## Volume per atom of Ba2SrTi3O9 (Cmmm) as a function of biaxial strain in the (001) plane

At which biaxial strain in the (001) plane does the volume per atom of Ba2SrTi3O9 (Cmmm) reach 12.43 Å³, within 0.01 Å³? Calculations with PBEsol in Quantum ESPRESSO answer this question. For this search, the permitted settings are -0.5, 0, +0.5 and +1 % and no others.

A first run at 0 % results in 12.27 Å³. It is known that stretching a crystal usually gives it more volume. As the current value is too low, the next setting is +0.5 %, and it gives 12.35 Å³.

A straight line through the last two runs reaches the target at about +1.00 %. The nearest available setting is +1 %, which gives 12.43 Å³. Since the result falls within the tolerance of the target, the search ends.

All runs described above are listed below in the order in which they were made.

```
strain (%)  volume per atom (Å³)
0                          12.27
0.5                        12.35
1                          12.43
```